Searching crystals of space group Pmmm for a target volume per atom

Target: a volume per atom of 10.595 Å³ ± 0.500 Å³, among 12 crystals of space group Pmmm. Each volume per atom is calculated individually with SevenNet-0 in SevenNet 0.13.0. The mean atomic mass of each candidate is already known:

| candidate | mean atomic mass (u) |
|---|---|
| SiGeSn2O8 | 38.8 |
| BaSrTiSnO6 | 48.8 |
| ZrSiO4 | 30.6 |
| CoNiMo2 | 77.4 |
| Ce4CdCu2Au | 124.6 |
| Zr3HfO8 | 48.3 |
| Ti2BrNF2 | 37.9 |
| NbVIr2O8 | 54.7 |
| CdPb3S4 | 107.8 |
| NaZnHBr2 | 49.8 |
| MnFe4Pd2Pt | 85.8 |
| Y2ScInN4 | 49.2 |

In earlier results for crystals of space group Pmmm, the volume per atom is mostly larger where the mean atomic mass is higher. The search relies on this within these crystals. Starting with NaZnHBr2, we obtain a volume per atom of 20.372 Å³. Since the value is too high, we choose ZrSiO4, whose mean atomic mass is lower at 30.6 u. The result is 10.841 Å³. This is the crystal the search was looking for.